The longitudinal speed of sound across crystals of space group I4/mmm that contain carbon and the search for a chosen value

This section seeks, among 11 crystals of space group I4/mmm that contain carbon, a crystal whose longitudinal speed of sound equals 6.741 km/s to within 0.100 km/s, with each candidate calculated in turn using PET-OMat-S as implemented in UPET 0.3.1. Already known for each candidate is the mean atomic mass, which the following table lists.

```
candidate,mean atomic mass (u)
Hf4CN3,96
Zr4CN3,52
ZrV2C3,38
Ta2NbC3,82
Nb2W2C3,84
Ti4CN3,31
HfTi2CN2,52
Nb3CN2,53
YAg2B2C,56
Hf3C2N,96
Hf4CN2,108
```

Among crystals of space group I4/mmm that contain carbon, a higher mean atomic mass has mostly gone together with a lower longitudinal speed of sound in earlier results, which provides a guide for the search.

1. For the first candidate, Hf3C2N, the result is 6.116 km/s.
2. Since this is too low, a crystal with a lower mean atomic mass is taken next: Nb2W2C3, with a mean atomic mass of 84 u, which gives 6.583 km/s.
3. A linear estimate based on the last two results suggests a mean atomic mass of about 80 u. Of the remaining crystals, Ta2NbC3 (82 u) lies nearest to this, and its result is 6.688 km/s.

This crystal is therefore the one that was sought, and the search ends here.